Which of the crystals that contain copper has the maximum zone-centre phonon frequency without LO shift we need

Out of 9 crystals that contain copper, we want the one with a maximum zone-centre phonon frequency without LO shift of 181.03 cm⁻¹ within 6.00 cm⁻¹. The maximum zone-centre phonon frequency without LO shift comes from PET-OMat-S calculations in UPET, done candidate by candidate. For each candidate, the mean nearest-neighbour distance is known from earlier calculations and is given in the following table.

```
candidate           structure  mean nearest-neighbour distance (Å)
LaCoCuSi2               I-4m2                                 2.54
TiNiCuW                  P4mm                                 2.55
CuSbS2                   P3m1                                 2.38
NiCuSn8                  C222                                 2.75
Cu2AuSn                  Pmmn                                 2.72
SrCuH3       cubic perovskite                                 2.04
Mg2GaCuSe4              I-42m                                 2.49
CoNi2Cu6Pt3              Pmm2                                 2.57
CuPt4Ir                  I422                                 2.58
```

Earlier results for crystals that contain copper show that those with a larger mean nearest-neighbour distance mostly have a lower maximum zone-centre phonon frequency without LO shift. We use this to guide the choice among the candidates.

1. We begin with TiNiCuW and obtain 275.17 cm⁻¹.
2. The result is above the target. We move to a larger mean nearest-neighbour distance and pick CoNi2Cu6Pt3 (2.57 Å), which gives 255.22 cm⁻¹.
3. To bring the value down we choose a larger mean nearest-neighbour distance: Cu2AuSn has 2.72 Å and gives 184.67 cm⁻¹.

This is within the tolerance, so the search ends with this crystal after three runs.